### Screening of crystals that contain oxygen for a target band gap

Calculations with PBE in VASP were run one candidate at a time to find which of 11 crystals that contain oxygen gives a band gap of 0.804 eV within 0.100 eV.

Earlier calculations had given the following values of formation energy for the candidates.

<table>
<tr><th>candidate</th><th>structure</th><th>formation energy (eV/atom)</th></tr>
<tr><td>SrBiBrO2</td><td>Cmcm</td><td>-1.984</td></tr>
<tr><td>MnCdO2</td><td>P4/mmm</td><td>-1.085</td></tr>
<tr><td>Sr2ZrSnO6</td><td>Pmm2</td><td>-2.736</td></tr>
<tr><td>Hf2SiGeO8</td><td>Cmm2</td><td>-2.718</td></tr>
<tr><td>TaAuO4</td><td>P2/c</td><td>-1.490</td></tr>
<tr><td>Cu2SO</td><td>R-3m</td><td>-0.223</td></tr>
<tr><td>BaCdSeO</td><td>Pm</td><td>-1.505</td></tr>
<tr><td>CdHgIr2O6</td><td>Amm2</td><td>-0.605</td></tr>
<tr><td>AlSbO3</td><td>R-3c</td><td>-1.951</td></tr>
<tr><td>SrCaHf2O6</td><td>Amm2</td><td>-3.336</td></tr>
<tr><td>SnSiO3</td><td>cubic perovskite</td><td>-1.720</td></tr>
</table>

Earlier results for crystals that contain oxygen showed that those with a higher formation energy mostly had a smaller band gap. This trend was used to choose the next candidate. The search started with CdHgIr2O6, which gave 0.000 eV. Since the value fell short of the target, MnCdO2 was chosen for its lower formation energy of -1.085 eV/atom. The result was 0.000 eV. To bring the value up, a lower formation energy was needed. TaAuO4, at -1.490 eV/atom, was calculated and returned 0.000 eV. Too low. The next candidate, AlSbO3, had a lower formation energy (-1.951 eV/atom) and gave 1.726 eV. Drawing a straight line through the last two points gave a formation energy of about -1.705 eV/atom. SnSiO3, with -1.720 eV/atom, was nearest among those left and yielded 0.792 eV. This crystal matched the requirement, and the search ended after five runs.